Using optB88-vdW in CP2K 2026.2, I vary the share of V replaced by W until the formation energy of Ti3V2Si3 (P6_3/mcm) is -0.6604 eV/atom to within 0.0100 eV/atom. Runs are possible at 0, 25, 50, 75 and 100 % and at no other setting.

Run 1 at 25 %: -0.6198 eV/atom.

The value is above the target. To find out which way to move, I ran 75 %, which gives -0.5231 eV/atom.

By a straight line through the last two results, the target lies at about 4 %. I ran the nearest setting, 0 %, and got -0.6599 eV/atom.

That matches -0.6604 eV/atom within tolerance. Done.

All runs from this entry, in the order I carried them out, are in the table below.

| share replaced (%) | formation energy (eV/atom) |
|---|---|
| 25 | -0.6198 |
| 75 | -0.5231 |
| 0 | -0.6599 |